The question here is at which biaxial strain in the (001) plane the density of CdFeTe2 (P-4m2) reaches 5.36 g/cm³, within 0.01 g/cm³. I answered it with MACE-MPA-0 calculations in MACE. I should say that runs are possible at 0, +1, +2 and +3 % and at nothing in between.

The first setting tried was 0 %, and it gave 5.43 g/cm³. The value so far is too high. Since stretching a crystal usually lowers its density, the next setting belongs on the side that corrects this, so I tried +2 %, which gives 5.36 g/cm³. That meets the target within the tolerance, so there was no need to go further. In all, the search used two runs.